Here's a search through 8 crystals of space group Pnma for a formation energy of −3.026 eV/atom (tolerance 0.100 eV/atom). Each formation energy is a PBEsol calculation in VASP, done one candidate at a time. The mean atomic mass is already known for every candidate:

```
candidate  mean atomic mass (u)
AuSn                      157.8
Ru2Si                      76.7
TaPtSi                    134.7
LiScO2                     21.0
PbH2                       69.7
CsSnI3                    126.5
Cs2Te                     131.1
NaTi2O4                    26.1
```

Among crystals of space group Pnma, the earlier data show mean atomic mass and formation energy mostly rising together: a higher mean atomic mass usually means a higher formation energy. The choice of candidates follows that.

The first calculation is for Cs2Te. It gives −1.027 eV/atom. That's too high, so next is a crystal with a lower mean atomic mass: NaTi2O4, at 26.1 u. It gives −2.867 eV/atom. Since the result is above the target, I picked a crystal with a lower mean atomic mass, LiScO2 with 21.0 u, and got −3.025 eV/atom. This one meets the target of −3.026 eV/atom, so the search ends here after three runs.